So for YAs (rock salt), we're looking for the share of As replaced by Bi where the shear modulus comes out at 36 GPa, within 1 GPa. The runs are PET-OMAD-S, done in UPET. We can't pick any setting we like. We can run at 0, 25, 50, 75 and 100 %, and only there.

The first run is at 0 %, and it gives 50 GPa.

The first run used the extreme setting. Its value came out too high. That leaves one direction. We try 25 % and get 43 GPa.

Draw a straight line through the last two runs. It hits the target at about 50 %. The nearest setting we can use is 50 %. There we get 39 GPa.

The straight line through the last two results reaches the target near 69 %. So next is 75 %, the closest we have. That gives 36 GPa.

That is within the tolerance. We stop here.